At which biaxial strain in the (0001) plane does the density of MgZnCdS3 (P3m1) come to 3.60 g/cm³, within 0.01 g/cm³? This is answered by PET-OMat-S+D3(BJ) calculations carried out in UPET 0.3.1. The settings available for runs are limited to -1.2, 0, +1.2 and +2.4 %.

A first run is made at 0 %, giving 3.71 g/cm³. It is known that stretching a crystal usually lowers its density. With the current value too high, +2.4 % was therefore chosen next, and 3.61 g/cm³ was obtained. This result lies within the tolerance of the target value, so no further runs were made.